**Selecting from crystals that contain tin on the basis of minimum direct gap**

Which of 12 crystals that contain tin has a minimum direct gap of 0.689 eV, within 0.090 eV? To answer this, the minimum direct gap is calculated candidate by candidate at the LDA level using VASP.

For each candidate, the formation energy is already available from earlier calculations and is reported below.

```
candidate,structure,formation energy (eV/atom)
HfSnS3,Pnma,-1.251
SiGeSn2O8,C2/m,-2.254
ZrSnPb2S2O4,I4/m,-1.721
TaAlSn2O6,P4/mmm,-2.513
Li2SnBiAsS6,P3,-0.649
Sr2ZrSnS2O4,I4/m,-2.499
CaCdSn2O4,Pm,-1.836
Si3SnO8,C2,-2.737
ZrSnO3,cubic perovskite,-2.669
Mg2SiSnN4,I-4,-1.049
Si5Ge2SnC4,R3,0.281
ZnSnO3,R-3,-1.874
```

For crystals that contain tin, earlier data suggest that the minimum direct gap is mostly smaller where the formation energy is higher, which is used to direct the search.

The search starts with ZrSnO3, yielding 1.692 eV. As this exceeds the target, a crystal with a higher formation energy is chosen next: ZrSnPb2S2O4, with −1.721 eV/atom, which gives 0.995 eV. A linear estimate from the last two results suggests that the target corresponds to a formation energy near −1.305 eV/atom. The nearest remaining candidate is HfSnS3, with −1.251 eV/atom, which yields 0.682 eV. The target is reproduced within the tolerance, and this crystal is accordingly selected.